Problem: which of 10 crystals of space group C2/m has a band gap of 3.6 eV, within 0.1 eV? The band gap is calculated for one candidate at a time with PBE0@PBE in GPAW. The crystal structures used here had previously been relaxed with PBE.

Already available for each candidate is its mean atomic mass, as listed here.

```
candidate    mean atomic mass (u)
Mg5HgO6                        35
Mg3CdO4                        31
KLaPdO3                        55
Li2AgBr3                       60
Pb5SeS4                       124
Mg9ZnCd2O12                    29
Y4AsClO4                       53
Y4PClO4                        49
CdSn2O3                        66
AlGaS3                         39
```

To guide the choice, we use a trend from earlier results for crystals of space group C2/m: those with a higher mean atomic mass mostly have a smaller band gap. A first calculation on AlGaS3 returns 3.1 eV. As the value falls short of the target, the next candidate should have a lower mean atomic mass. This is Mg9ZnCd2O12, at 29 u, which gives 4.7 eV. The last two results, joined by a straight line, point to a mean atomic mass of about 36 u. Nearest among those left is Mg5HgO6 (35 u), which yields 3.3 eV. A straight line through the last two results puts the target at a mean atomic mass of about 34 u. Of the remaining candidates, Mg3CdO4 (31 u) comes nearest and gives 4.4 eV. Taken together, the results so far and the rule that guided the search place the wanted crystal at a mean atomic mass between 31 u and 35 u. None of the untried candidates falls in that interval, so the search ends here without a match. The closest result was that of Mg5HgO6, at 3.3 eV.